Which of 15 crystals that contain nitrogen has a Young's modulus of 108.41 GPa, within 10.00 GPa? We calculate the Young's modulus with MACE-MPA-0 in MACE, one candidate at a time. Earlier calculations give the formation energy of each candidate. Here they are.

<table>
<tr><th>candidate</th><th>formation energy (eV/atom)</th></tr>
<tr><td>In3SbN2 (Imm2)</td><td>0.143</td></tr>
<tr><td>ScAlIn2N4 (I-4)</td><td>-0.719</td></tr>
<tr><td>SiGe3Sn4N8 (P1)</td><td>-0.090</td></tr>
<tr><td>Zr3V2N5 (Immm)</td><td>-1.388</td></tr>
<tr><td>Y2ScGaN4 (R-3m)</td><td>-1.304</td></tr>
<tr><td>YScIn2N4 (R3m)</td><td>-0.748</td></tr>
<tr><td>Y6ScGaN8 (P2/m)</td><td>-1.483</td></tr>
<tr><td>CrMo2N3 (R-3c)</td><td>-0.387</td></tr>
<tr><td>Zr2SiN4 (spinel)</td><td>-1.194</td></tr>
<tr><td>TiNb2N3 (I4/mmm)</td><td>-1.238</td></tr>
<tr><td>ZrHfVN3 (Imm2)</td><td>-1.362</td></tr>
<tr><td>Sc4InN5 (I4/m)</td><td>-1.515</td></tr>
<tr><td>HfTiTaN3 (P-3m1)</td><td>-1.521</td></tr>
<tr><td>Ba3PN (Pm-3m)</td><td>-0.590</td></tr>
<tr><td>VCoN2 (R-3m)</td><td>-0.299</td></tr>
</table>

Earlier results give us a rule of thumb for crystals that contain nitrogen. When the formation energy is higher, the Young's modulus is mostly lower. This guides which candidate we try. First up is TiNb2N3, with a Young's modulus of 296.48 GPa. Too high. The next candidate should have a higher formation energy. We choose VCoN2, whose formation energy is -0.299 eV/atom, and get 112.21 GPa. That is close enough to 108.41 GPa. This crystal is the one we wanted.